At which strain along [111] under uniaxial stress does the uniaxial stress of InP (zinc blende) come to -1.9 GPa, within 0.2 GPa? I answered this with Vashishta calculations in LAMMPS. The settings are limited to -2, -1, +1 and +2 %, so any run has to use one of them.

At -1 %, the first run gave -0.9 GPa. At this point the result was too high. It is known that more stretching needs more tensile stress, and that told me which side to search on. The next setting was -2 %, with a result of -1.8 GPa. Since this lies within the tolerance, no further runs were needed. The search took two runs in total.